Which value of the biaxial strain in the (11-20) plane gives Al3Cu (R-3m) the wanted volume per atom

At which biaxial strain in the (11-20) plane does the volume per atom of Al3Cu (R-3m) come to 15.05 Å³, within 0.01 Å³? We answered this with PBEsol calculations in CP2K. Only 0, +0.5, +1 and +1.5 % are available as settings for the runs.

The run at 0 % gives 14.98 Å³. It is known that stretching a crystal usually gives it more volume. The result so far was too low, so the next setting was +0.5 %. This gave 15.05 Å³. This meets the target within the tolerance. The search required two runs.